# GeC (P3m1): locating the biaxial strain in the (0001) plane that yields a chosen band gap

The aim is to find the biaxial strain in the (0001) plane that brings the band gap of GeC (P3m1) to 2.25 eV, within a tolerance of 0.02 eV. The calculations are carried out with LDA in CP2K. The structures used here are those obtained from a relaxation with r2SCAN. No settings other than -4.5, -3, -1.5 and 0 % could be computed in this series.

The first run, at −3 %, gave 2.08 eV. As the value is too low and the direction is not yet known, a second point was calculated at −1.5 %. The result was 2.20 eV.

The result moved towards the target without reaching it. A run further on, at 0 %, gave 2.25 eV. This result falls within the accepted tolerance around the target of 2.25 eV. No further setting was tested.